Calculations with PBEsol, run in GPAW 26.7.0, are used here to find which of 10 films with (001) faces that contain palladium has a net spin moment per atom of 1.23 μB, within a tolerance of 0.05 μB, testing one candidate at a time.

Previous calculations have established the density of states near the Fermi level of every candidate. These values are collected in the following table.

| candidate | crystal structure | film | DOS within 0.2 eV of the Fermi level (states/eV per atom) |
|---|---|---|---|
| Co3Pd2(001) | C2/m | 8.2 Å | 1.2 |
| FeCo2Pd2(001) | C2/m | 10.4 Å | 0.9 |
| Fe3NiPd(001) | – | 13 Å, Pd at the surface | 0.8 |
| Mn2AgPdAs2(001) | P-4m2 | 13.0 Å | 0.4 |
| Mn2Co4Pd3(001) | – | 12 Å, Mn at the surface | 0.9 |
| Ni3Pd2(001) | Immm | 13.3 Å | 1.7 |
| CoNi2Pd(001) | – | 9 Å, Co at the surface | 1.5 |
| Co4Ni2Pd3(001) | – | 12 Å, Ni at the surface | 1.4 |
| Fe2Co4Pd3(001) | – | 12 Å, Fe at the surface | 1.2 |
| Ni2PdPt(001) | – | 9 Å, Pt at the surface | 1.5 |

Earlier results for films with (001) faces that contain palladium show that those with a higher density of states near the Fermi level mostly have a smaller net spin moment per atom. This trend guides the choice among the candidates.

Starting with Ni2PdPt(001), we find a net spin moment per atom of 0.56 μB.

This is too low, so the next candidate should have a lower density of states near the Fermi level: FeCo2Pd2(001), with 0.9 states/eV per atom. It gives 1.43 μB.

This is too high, so the next candidate should have a higher density of states near the Fermi level: Co3Pd2(001), with 1.2 states/eV per atom. It gives 1.25 μB.

That result lies within the tolerance, which makes this crystal the one being sought. The search ends after three runs.